**Searching crystals of three elements for the desired minimum direct gap**

The aim here is to find which of 12 crystals of three elements has a minimum direct gap of 8.5 eV within 0.2 eV, calculating the minimum direct gap with HSE06@PBE in GPAW for one candidate at a time. The crystal structures used here had been relaxed beforehand with PBEsol.

Known values of the mean atomic mass for all candidates are collected in the following table.

```json
[
  {"candidate": "Si3GeO8", "structure": "P3m1", "mean atomic mass (u)": 24},
  {"candidate": "LiNbS2", "structure": "P6_3/mmc", "mean atomic mass (u)": 41},
  {"candidate": "NaTaO3", "structure": "P4/mbm", "mean atomic mass (u)": 50},
  {"candidate": "Mg5HgS6", "structure": "P3m1", "mean atomic mass (u)": 43},
  {"candidate": "Mg3ZnO4", "structure": "Pmmm", "mean atomic mass (u)": 25},
  {"candidate": "SnCO4", "structure": "P2_1", "mean atomic mass (u)": 32},
  {"candidate": "Na4SnS4", "structure": "P-42_1c", "mean atomic mass (u)": 38},
  {"candidate": "Zn2Te3O8", "structure": "C2/c", "mean atomic mass (u)": 49},
  {"candidate": "Li2SO4", "structure": "Cmcm", "mean atomic mass (u)": 16},
  {"candidate": "K3NbO8", "structure": "I-42m", "mean atomic mass (u)": 28},
  {"candidate": "Mg3SbH3", "structure": "Pm-3m", "mean atomic mass (u)": 28},
  {"candidate": "Li2SnN2", "structure": "P-3m1", "mean atomic mass (u)": 32}
]
```

Earlier results for crystals of three elements show that those with a higher mean atomic mass mostly have a smaller minimum direct gap, and this guided the choice of candidates.

The first calculation, for Mg5HgS6, gives a minimum direct gap of 2.4 eV. Since the result lies below the target, the next candidate has a lower mean atomic mass. It is Li2SO4, at 16 u, and it gives 8.5 eV. After two runs, Li2SO4 is found to meet the target of 8.5 eV, with 8.5 eV.